At which pressure does the band gap of TiSnPb2O6 (P4mm) reach 2.335 eV, within 0.005 eV? Calculations with LAK in VASP answer this. Only the settings 0, 3, 6 and 12 GPa are available for runs.

We start at 0 GPa. The result is 2.275 eV. The search started from an extreme setting. That run gave a value that was too low. All remaining settings therefore lie on one side. The next choice was 6 GPa, which gave 2.336 eV. With 2.336 eV at 6 GPa, the target is met. This took two runs.